### Search over pressure for a set density in YPtSb (half-Heusler)

The aim is to find the pressure at which the density of YPtSb (half-Heusler) reaches 9.81 g/cm³, to within 0.01 g/cm³. Calculations with PBEsol in VASP are used for this. Calculations are restricted to 0, 0.5, 1, 1.5 and 2 GPa, with no values in between.

At 1 GPa, the first result is 9.77 g/cm³.

So far the value is too low. It is known that pressure raises the density. Accordingly, 1.5 GPa is tried next and gives 9.81 g/cm³.

This is within the tolerance, so the search ends.